### Effect of pressure on the Fermi velocity of AlNi (CsCl type), with a target value in view

The aim is to find the pressure at which AlNi (CsCl type) has a Fermi velocity of 7.270 ×10⁵ m/s, to within 0.005 ×10⁵ m/s. I use r2SCAN+rVV10 in VASP 6.6.1. Available settings: 0, 1.5, 3 and 4.5 GPa. Calculations at other settings are not possible.

At 0 GPa, the result is 7.178 ×10⁵ m/s.

My first run used the setting at one end of the range, and its result came out too low. That leaves only settings on one side, so I ran 3 GPa next, which gives 7.240 ×10⁵ m/s.

The linear estimate from the last two runs is about 4.5 GPa. I run the closest setting, 4.5 GPa, and get 7.270 ×10⁵ m/s.

This meets the target within the tolerance, which ends the search after three runs.